In this exercise, we look for the pressure at which GeO2 (rutile) has a lattice parameter c of 2.8631 Å, to within 0.0010 Å. The calculations use PBEsol in VASP. In this exercise, calculations are limited to 0, 3, 6, 9 and 12 GPa.

Our first run is at 6 GPa. The result is 2.8747 Å. We move to 9 GPa, since the value so far is too high and pressure usually shortens the lattice parameters. This run gives 2.8687 Å. A linear estimate based on the last two runs points to about 11.8 GPa. We take the nearest available setting, 12 GPa, which gives 2.8629 Å. The run at 12 GPa gives 2.8629 Å and so meets the target. We needed three runs to get here.